This entry searches 14 scandium-doped crystals for a change in volume per atom of -1.9 %. A deviation of 0.2 % is accepted. Each candidate is calculated in turn with PBE in Quantum ESPRESSO.

The distance to the site's neighbours of every candidate is known from earlier calculations. It is listed below.

```
candidate	crystal structure	defect	mean distance to neighbours (Å)
YCu4Au	F-43m	Sc-doped, cell of 24 atoms	2.94
Sr3Ti2NbO9	P4/mmm	Sc-doped, cell of 30 atoms	2.75
BaZrO3	cubic perovskite	Sc-doped, cell of 40 atoms	2.13
Ba2HfTiO6	P4/mmm	Sc-doped, cell of 40 atoms	2.13
TiGeO4	Cmmm	Sc-doped, cell of 24 atoms	2.08
Al4GaInN6	P3m1	Sc-doped, cell of 48 atoms	2.06
Zr3HfO8	Amm2	Sc-doped, cell of 24 atoms	2.10
Zr4H7O	P-43m	Sc-doped, cell of 24 atoms	2.10
Ca4InBi	P4mm	Sc-doped, cell of 24 atoms	3.74
SrS	rock salt	Sc-doped, cell of 32 atoms	2.78
TiAl6W	P4/mmm	Sc-doped, cell of 32 atoms	2.84
CaSnO3	cubic perovskite	Sc-doped, cell of 40 atoms	2.81
Y2O3	Ia-3	Sc-doped, cell of 40 atoms	2.18
YB2	P6/mmm	Sc-doped, cell of 24 atoms	2.65
```

Among scandium-doped crystals, a larger distance to the site's neighbours mostly goes with a smaller change in volume per atom. This rule comes from earlier results. It is used to pick the next candidate.

The first candidate is Sc-doped SrS. Its change in volume per atom comes out as -2.8 %.

A result that is too low calls for a smaller distance to the site's neighbours. The candidate Sc-doped YB2 has 2.65 Å. It yields -2.0 %.

The crystal matches the target within the tolerance. No further candidates are needed.